At what pressure does the volume per atom of AlNi (CsCl type) reach 11.59 Å³, within 0.02 Å³? We answer this with PBEsol calculations in VASP. Keep the available settings in mind. They are 0, 2, 4 and 8 GPa, and nothing in between.

We start at 8 GPa. The result is 11.24 Å³.

With the value too low, we look to what we know: pressure lowers the volume per atom. This points to 2 GPa, which gives 11.60 Å³. That falls within the tolerance. We are done after two runs.